### Controlling the volume per atom of CaF2 (fluorite) through the strain along [110] under uniaxial stress

The question addressed here was at which strain along [110] under uniaxial stress the volume per atom of CaF2 (fluorite) would equal 13.195 Å³ to within 0.009 Å³. It was answered with PBEsol calculations in Quantum ESPRESSO. The grid of settings comprised -2, -1, 0, +1 and +2 % only.

The initial setting was +2 %, giving 13.367 Å³. The value obtained so far was too high. Since stretching a crystal usually gives it more volume, the next run used 0 %, which gave 13.263 Å³. The straight line through the previous two runs crossed the target at about −1.3 %. At −1 %, the setting nearest to this, the value was 13.213 Å³. Since the previous step was in the correct direction but too small, a run at −2 %, further along, was carried out. It yielded 13.166 Å³. No available setting reproduced the target of 13.195 Å³ within the tolerance. It lay between the results for the neighbouring settings −2 % and −1 %. The better of these was −1 %, with 13.213 Å³, and a straight line through both results crossed the target at approximately −1.4 %.